Calculations in GPAW with PBE give the surface energy of one candidate at a time. The search covers 14 films with (001) faces that contain carbon. The target is 1.42 J/m², within 0.10 J/m².

Earlier calculations give the mean nearest-neighbour distance of each candidate. The table lists them.

| candidate | crystal structure | film | mean nearest-neighbour distance (Å) |
|---|---|---|---|
| ZrC(001) | rock salt | 14.1 Å | 2.3030 |
| TiTa2C3(001) | Immm | 4.7 Å | 2.1709 |
| Ta2VC3(001) | Immm | 4.7 Å | 2.1433 |
| Ti2C(001) | Fd-3m | 4.3 Å | 2.0943 |
| HfC(001) | rock salt | 7.0 Å | 2.2787 |
| TaNb2C3(001) | Immm | 14.3 Å | 2.1878 |
| MgC2(001) | I4/mmm | 14.1 Å | 1.5713 |
| TaC(001) | rock salt | 9.0 Å | 2.1428 |
| Ta2NbC3(001) | I4/mmm | 20.2 Å | 2.1963 |
| NbC(001) | rock salt | 4.5 Å | 2.1345 |
| SiC(001) | rock salt | 8.1 Å | 2.0286 |
| ZrTa2C3(001) | Immm | 9.6 Å | 2.2122 |
| LaC2(001) | I4/mmm | 6.6 Å | 1.6980 |
| Ta4C5(001) | I4/m | 6.6 Å | 2.1324 |

A rule from earlier results applies to films with (001) faces that contain carbon. Those with a larger mean nearest-neighbour distance mostly have a higher surface energy. So the mean nearest-neighbour distance guides the choice.

1. First up: ZrC(001), with a surface energy of 1.59 J/m².
2. Above target, so the search turns to a smaller mean nearest-neighbour distance. HfC(001) has 2.2787 Å and gives 1.76 J/m².
3. For HfC(001), the value went the wrong way. So mean nearest-neighbour distance alone does not decide the result. We continue. As the result lay above the target, Ta2NbC3(001) was taken next for its smaller mean nearest-neighbour distance of 2.1963 Å, and it gave 1.42 J/m².

It meets the tolerance. This crystal is the answer, found after three runs.